# Finding the pressure that gives ScTaPb2O6 (P4/mmm) a chosen band gap

For ScTaPb2O6 (P4/mmm), I searched for the pressure that gives a band gap of 2.244 eV within 0.010 eV, using calculations with r2SCAN in VASP 6.6.1. Runs were possible only at 0, 4, 8 and 16 GPa, so I had to choose from these values.

The first calculation was at 4 GPa, and the result was 2.395 eV. With the value too high and only one point so far, I needed a second run to see the trend. At 8 GPa I got 2.343 eV. Using the last two runs for a linear estimate, I expected the target at roughly 15.6 GPa. At 16 GPa, the closest setting I had, the result was 2.246 eV. The result is within the tolerance, which ended the search after three runs.

Here are all the runs described above, in the order in which I carried them out.

| pressure (GPa) | band gap (eV) |
|---|---|
| 4 | 2.395 |
| 8 | 2.343 |
| 16 | 2.246 |